The task is to find the strain along [001] under uniaxial stress at which La2LuAlO6 (C2/m) has a density of 7.388 g/cm³, to within 0.004 g/cm³. Calculations with PBE+D3, performed in CP2K, provide the answer. The setup permits calculations at -1.6, -0.8, 0, +0.8 and +1.6 %, and no other values can be chosen.

The first run, at 0 %, gives 7.431 g/cm³. It is known that stretching a crystal usually lowers its density. With the present value too high, the search therefore continues with +0.8 %, and the result is 7.410 g/cm³. A straight line through the last two runs reaches the target at about +1.64 %. The nearest available setting is +1.6 %, which gives 7.387 g/cm³. This result lies within the tolerance of the target, and the search ends here.

The following table records each of the preceding runs, arranged in the order in which they were made.

| strain (%) | density (g/cm³) |
|---|---|
| 0 | 7.431 |
| 0.8 | 7.410 |
| 1.6 | 7.387 |